To find out at which strain along [001] under uniaxial stress the band gap of ZrHf3O8 (I-42m) equals 4.15 eV within 0.02 eV, a series of PBEsol runs was made in VASP. Keep in mind that results exist only at -3, -2, -1 and 0 %.

Starting at 0 %, we get 4.39 eV. An extreme setting was tried first. The value there is too high. Only one direction is left open. Setting -2 % is run next. It yields 4.16 eV. This lands within the tolerance around the target of 4.15 eV, so no further runs are needed.